Screening crystals that contain germanium for a target longitudinal speed of sound

Goal: a longitudinal speed of sound of 5.81 km/s, within 0.03 km/s, among 10 crystals that contain germanium. Candidates are run singly with Tersoff in LAMMPS. The candidates and their mean nearest-neighbour distances, from earlier calculations:

```
candidate  structure  mean nearest-neighbour distance (Å)
Si7Ge3           R3m                               2.3693
Si7Ge3          Imm2                               2.3700
Si7Ge3            Cm                               2.3670
SiGe            P3m1                               2.3860
Si5Ge3          Amm2                               2.3729
Si11Ge            C2                               2.3556
SiGe3          P-4m2                               2.4159
Si3Ge          P-4m2                               2.3670
SiGe              Cm                               2.3791
SiGe            Pmm2                               2.3817
```

Earlier results for crystals that contain germanium mostly pair a larger mean nearest-neighbour distance with a lower longitudinal speed of sound. The next candidate is chosen on that basis. Starting with Si5Ge3, the calculated longitudinal speed of sound is 6.38 km/s. SiGe (P3m1) follows, chosen for its larger mean nearest-neighbour distance of 2.3860 Å. Result: 6.39 km/s. SiGe (P3m1) shifted the value the wrong way. Mean nearest-neighbour distance does not account for everything here. To bring the value down, SiGe3 (mean nearest-neighbour distance 2.4159 Å, so larger) is tried: 5.82 km/s. With this result inside the tolerance, this crystal is the answer. The search ends.